Calculations with PBEsol in CP2K, done for one candidate at a time, are used to find which of 8 crystals of space group I-43d has a formation energy of 0.34 eV/atom, within 0.05 eV/atom.

For each candidate, earlier calculations provide the mean nearest-neighbour distance:

```
candidate  mean nearest-neighbour distance (Å)
Ge3N4                                   1.8695
Ba4Sb3                                  3.5030
Ba4As3                                  3.2998
Ge3As4                                  2.5099
Ba4Bi3                                  3.5757
Sn3N4                                   2.0905
Ge3Sb4                                  2.8862
Ge3P4                                   2.3817
```

For crystals of space group I-43d, earlier results point to a trend: a larger mean nearest-neighbour distance mostly comes with a lower formation energy. The choice of candidates follows it. A first calculation, for Ge3P4, yields a formation energy of 0.20 eV/atom. This is too low, so a crystal with a smaller mean nearest-neighbour distance comes next: Sn3N4, whose mean nearest-neighbour distance is 2.0905 Å. It gives 0.34 eV/atom. That is close enough to 0.34 eV/atom, so the search stops after two runs.